# Finding the pressure that gives K2ZrZnO4 (F-43m) a chosen volume per atom

This section looks for the pressure at which K2ZrZnO4 (F-43m) has a volume per atom of 20.86 Å³. A deviation of 0.08 Å³ is allowed. The calculations use PET-MAD-S 1.6 in UPET. Results can be computed for 0, 1.5, 3 and 6 GPa, but not for any other setting.

The search begins at 0 GPa. Here the result is 21.77 Å³.
So far the result is too high. Since pressure lowers the volume per atom, the next setting should be 3 GPa. The run with 3 GPa gives 20.88 Å³.
The result matches 20.86 Å³ within the tolerance. So the search stops after two runs.